For GeO2 (rutile), we look for the pressure at which the lattice parameter a comes to 4.34 Å, within 0.01 Å. Each run is a calculation with PBEsol in Quantum ESPRESSO. Calculations are available only at the following settings: 0, 3, 6, 9 and 12 GPa.

We start at 0 GPa and obtain 4.43 Å. The value so far is too high. Since pressure usually shortens the lattice parameters, the next setting should lie on the side this indicates, so we try 3 GPa. It gives 4.41 Å. Taking the last two runs and joining them with a straight line, we expect the target at roughly 13.5 GPa. The closest available setting, 12 GPa, gives 4.34 Å. This lies close enough to the target, and we stop here.